Looking through bismuth-doped crystals for a target substitution energy

Finding which of the 10 bismuth-doped crystals has a substitution energy of 5.102 eV, within 0.200 eV, meant calculating the candidates one after the other, which I did with MACE-MPA-0+D3(BJ) in MACE.

Earlier calculations give the change in volume per atom for every candidate, and I have collected these in the following table.

| candidate | crystal structure | defect | change in volume (%) |
|---|---|---|---|
| Sb2As2Te3Se3 | R3m | Bi-doped, cell of 30 atoms | −0.7 |
| Si3Ge3N8 | R3 | Bi-doped, cell of 28 atoms | 4.9 |
| FeAg2SnS4 | Fmm2 | Bi-doped, cell of 32 atoms | 0.7 |
| WMoSeS3 | P3m1 | Bi-doped, cell of 24 atoms | 4.0 |
| WMo2S6 | Cm | Bi-doped, cell of 27 atoms | 3.2 |
| Y2CdS4 | spinel | Bi-doped, cell of 28 atoms | 1.3 |
| MgGa2O4 | spinel | Bi-doped, cell of 28 atoms | 5.3 |
| Hf2Se3S | P3m1 | Bi-doped, cell of 24 atoms | 4.1 |
| SnC | zinc blende | Bi-doped, cell of 32 atoms | 1.3 |
| Ga2CdSe4 | I-4 | Bi-doped, cell of 35 atoms | 1.4 |

Among bismuth-doped crystals, a larger change in volume per atom has mostly gone with a higher substitution energy in earlier results, which helped decide which candidate to try.

To begin with I took Bi-doped FeAg2SnS4, which gave 0.622 eV. To bring the value up, the next candidate needed a larger change in volume per atom, so I took Bi-doped MgGa2O4 (5.3 %), which gave 5.210 eV. That makes this crystal the one being looked for, and the search stops here.